# Target volume per atom of TiSiO4 (Cmmm): scan over strain along [100] under uniaxial stress

The task was to find the strain along [100] under uniaxial stress at which the volume per atom of TiSiO4 (Cmmm) reached 9.05 Å³, within 0.01 Å³. This was answered with calculations using MACE-MPA-0+D3(BJ) in MACE. The available settings were -2.25, -1.5, -0.75 and 0 %, and no runs were made at other values.

The search began with a run at 0 % and a result of 9.10 Å³. The next setting followed from physics: stretching a crystal usually gives it more volume. As the value was too high, we ran -1.5 %, which gave 9.01 Å³. Drawing a straight line through the last two results gave about -0.83 % for the target. The run at -0.75 %, the nearest possible setting, gave 9.05 Å³. That result was close enough to 9.05 Å³, so the search stopped after three runs.